Task: find the biaxial strain in its plane that gives NbSeS (single layer) a mean nearest-neighbour distance of 2.523 Å, within 0.001 Å. The answer comes from r2SCAN calculations done in GPAW 26.7.0. The search is limited to the settings 0, +0.5, +1 and +1.5 %, since runs are possible there and nowhere else.

At 0 %, the first value is 2.519 Å. So far the result is too low. It is known that stretching a crystal usually moves its atoms apart. This points to +1 % as the next setting, which gives 2.527 Å. A linear estimate from the last two runs points to about +0.50 %. The closest setting on offer is +0.5 %. It gives 2.523 Å. This is within the tolerance, and the search ends after three runs.